We look for an ionisation energy of 5.06 eV, within 0.07 eV, among 17 films with (010) faces, calculating one candidate at a time with LDA in GPAW. Here is the mean nearest-neighbour distance of each candidate, as found in earlier calculations.

| candidate | crystal structure | film | mean nearest-neighbour distance (Å) |
|---|---|---|---|
| AlGa4As5(010) | Cm | 8.0 Å | 2.42 |
| Hf3TiO8(010) | Immm | 10.0 Å | 1.94 |
| Ga3AsP2(010) | Imm2 | 5.8 Å | 2.36 |
| GaAlAs2(010) | Cm | 4.0 Å | 2.38 |
| ZnCd2SeS2(010) | Cm | 6.0 Å | 2.34 |
| V2Mn2O7(010) | C2/m | 8.5 Å | 1.76 |
| Bi3SbTe4S2(010) | Cm | 8.5 Å | 2.71 |
| La2S3(010) | Pnma | 6.1 Å | 2.76 |
| Ga3AlAs4(010) | Cm | 6.0 Å | 2.42 |
| Ge2SiN4(010) | P2_1/m | 4.5 Å | 1.73 |
| Zn3SeS2(010) | Cc | 11.4 Å | 2.28 |
| SiGeN2O(010) | Cc | 5.6 Å | 1.67 |
| Al2GaP3(010) | Imm2 | 11.7 Å | 2.33 |
| Ga2Te3(010) | Cc | 14.2 Å | 2.56 |
| BiSeI(010) | Pnma | 4.2 Å | 2.72 |
| AlGa2In2As5(010) | Cm | 4.1 Å | 2.43 |
| BaZn2As2(010) | Pnma | 6.3 Å | 2.57 |

Earlier results for films with (010) faces show that those with a larger mean nearest-neighbour distance mostly have a lower ionisation energy. We use this to guide the choice. The calculation for AlGa4As5(010), the first candidate, gives 5.24 eV. The result is above the target, so we move to a larger mean nearest-neighbour distance. The crystal Ga2Te3(010), at 2.56 Å, gives 5.08 eV. That is close enough to the target of 5.06 eV, so this crystal is the answer.